Screening crystals that contain silver for elastic constant C11

Which of 9 crystals that contain silver has an elastic constant C11 of 93 GPa, within 5 GPa? The elastic constant C11 is calculated with PET-OMat-S in UPET 0.3.1, one candidate at a time.

Earlier calculations give the formation energy for every candidate, as listed below.

\begin{tabular}{lrr}
\hline
candidate & structure & formation energy (eV/atom) \\
\hline
CoCu2Ag & P-6m2 & 0.209 \\
InNiAgPd & P3m1 & 0.029 \\
Y2CoAgBi2 & R3m & -0.463 \\
NiAg & I4\_1/amd & 0.265 \\
AgMo3 & Fm-3m & 0.567 \\
Ag3Rh & P-6m2 & 0.128 \\
BeAg2SnSe4 & I-4 & -0.384 \\
Ni2CuAg & Heusler & 0.244 \\
VAgTe2 & R-3m & -0.105 \\
\hline
\end{tabular}

For crystals that contain silver, earlier results link the formation energy to the elastic constant C11: where the formation energy is higher, the elastic constant C11 is mostly higher. The choice of candidates follows this. First, NiAg is calculated: 139 GPa. Since the value is above the target, InNiAgPd is chosen for its lower formation energy of 0.029 eV/atom. Its result is 112 GPa. A straight line through the last two results puts the target at a formation energy of about -0.137 eV/atom. VAgTe2 comes nearest among those left, at -0.105 eV/atom, and gives 57 GPa. The results so far and the rule guiding the search place the wanted crystal at a formation energy between -0.105 eV/atom and 0.029 eV/atom. No untried candidate falls in this range. The closest result was that of InNiAgPd, at 112 GPa.